The aim is to find, among 8 crystals that contain germanium, one with a band gap of 0.41 eV to within 0.04 eV. I compute the band gap for one candidate at a time using G0W0@r2SCAN in VASP. For the crystal structures, I relied on a prior relaxation performed with r2SCAN+rVV10. The following table lists the mean atomic mass of all candidates, which is known beforehand.

| candidate | structure | mean atomic mass (u) |
|---|---|---|
| GeBiSbTe4 | Pm | 131 |
| GeSe | Pnma | 76 |
| Sc2Ge2O5 | P-3m1 | 35 |
| Ge4Te3Se | Pmc2_1 | 94 |
| GeBi2Se4 | R3m | 115 |
| Ge2Bi2Se5 | P-3m1 | 106 |
| In2Ge2O5 | P-3m1 | 51 |
| Ge2TeSe | Pmn2_1 | 88 |

I guide the selection by a trend seen in earlier results for crystals that contain germanium: a higher mean atomic mass mostly comes with a smaller band gap.

1. For the first candidate, Ge2Bi2Se5, the calculation gives 0.61 eV.
2. Too high. A crystal with a higher mean atomic mass comes next, namely GeBi2Se4 at 115 u, which gives 0.44 eV.

This crystal matches the target of 0.41 eV within the tolerance, so it is the one I was looking for. The search took two runs.